The target is a maximum gap near the Fermi level of 0.916 eV, within 0.100 eV, among 15 point defects in crystals that contain aluminium. The maximum gap near the Fermi level is obtained for one candidate at a time from r2SCAN calculations in the unnamed code.

Values of the change in volume per atom, known from earlier calculations, are tabulated below for all candidates.

```
candidate    crystal structure                                                               defect  change in volume (%)
Sc4AlN5                   Immm                                                                20% O                 -0.44
Al2O3                     Pbcn                                           Zr-doped, cell of 40 atoms                  3.20
AlGaBAs3                  P3m1                                           Si-doped, cell of 54 atoms                 -0.22
AlAgS2                    P3m1                                                             11.1% Ge                  0.87
Al2In3SbAs4                 Cm                                           Pb-doped, cell of 30 atoms                  1.70
AlAgTe2                  I-42d                                            P-doped, cell of 32 atoms                 -2.34
YScAlInO6                   R3                                           Sn-doped, cell of 40 atoms                  2.96
Al4SnO8                   C2/m                                           Cl-doped, cell of 39 atoms                  4.12
Al3In4Sb7                   Cm                                           Sn-doped, cell of 42 atoms                 -0.02
AlGa2InO6                   R3                                           Cd-doped, cell of 40 atoms                  2.71
Al5SbAs3P                  R3m                                           Sn-doped, cell of 40 atoms                  1.28
AlAs               zinc blende                                           Nb-doped, cell of 54 atoms                  0.70
AlGaIn2O6                P-6m2                                           Zn-doped, cell of 30 atoms                 -1.50
MgAl2O4                   Cmcm                                           Se-doped, cell of 70 atoms                  3.37
Al2Os                   I4/mmm  Si-doped, −1.6% biaxial strain in the (001) plane, cell of 48 atoms                 -0.29
```

The choice is guided by earlier results for point defects in crystals that contain aluminium, in which those with a larger change in volume per atom mostly also have a larger maximum gap near the Fermi level. The first crystal calculated is Si-doped Al2Os, with the result 0.505 eV. As the value falls short of the target, the next candidate is chosen with a larger change in volume per atom. This is Sn-doped Al3In4Sb7 (-0.02 %), which yields 0.654 eV. Since the value is too low, a candidate with a larger change in volume per atom follows, namely Nb-doped AlAs with 0.70 %. The calculation gives 0.713 eV. A straight line through the last two results puts the target at a change in volume per atom of about 3.18 %. Of those left, Zr-doped Al2O3 comes nearest (3.20 %), and it gives 5.144 eV. A straight line through the last two results puts the target at a change in volume per atom of about 0.81 %. AlAgS2 with 11.1% Ge comes nearest among those left, at 0.87 %. It gives 0.992 eV. This identifies the crystal sought, after five runs.